To find which of 12 crystals of space group P3m1 reaches a minimum direct gap of 1.791 eV (within 0.070 eV), candidates were run one by one with r2SCAN+D3(BJ) in the unnamed code. Earlier calculations give the volume per atom for every candidate, as listed below.

| candidate | volume per atom (Å³) |
|---|---|
| TiPBr | 21.841 |
| In8Se5S3 | 28.436 |
| SbAs5Te7Se2 | 27.530 |
| W2Te3Se | 24.144 |
| GaInP2 | 22.651 |
| SiSeS | 19.766 |
| ZrTiSe2S2 | 22.341 |
| YScAlN3 | 11.271 |
| YScInN3 | 12.720 |
| Zn4Cd4SeS7 | 22.450 |
| Ga4TeSeS2 | 24.364 |
| YScGaN3 | 11.630 |

As earlier results for crystals of space group P3m1 show, a larger volume per atom usually means a smaller minimum direct gap. Candidates are chosen with this in mind. Run 1: YScGaN3, with 2.185 eV. Next, YScInN3, picked for its larger volume per atom of 12.720 Å³ because the last value was too high. It returns 2.393 eV. The result for YScInN3 moved away from the target, against the rule of thumb, so volume per atom is not all that counts. The search continues. With the result too high, the search moves to SiSeS, whose volume per atom is 19.766 Å³, a larger value. It yields 1.806 eV. This is the crystal the search was looking for, so it ends here.